We want to find the thickness of a film with (10-10) faces at which the mean nearest-neighbour distance of BeS (wurtzite) reaches 2.075 Å, within 0.002 Å. To answer this, we run r2SCAN calculations in VASP. For this question, results are available only for 8.9, 11.8, 14.8 and 17.7 Å.

Our starting point is 8.9 Å. There the result is 2.038 Å. Since the first run sat at an extreme setting and gave too low a value, only one direction is left to search. The next run used 11.8 Å. It gave 2.056 Å. Since the last step went the right way without going far enough, we take 17.7 Å, further along. It yields 2.074 Å. That lies close enough to the target of 2.075 Å, and the search is complete after three runs.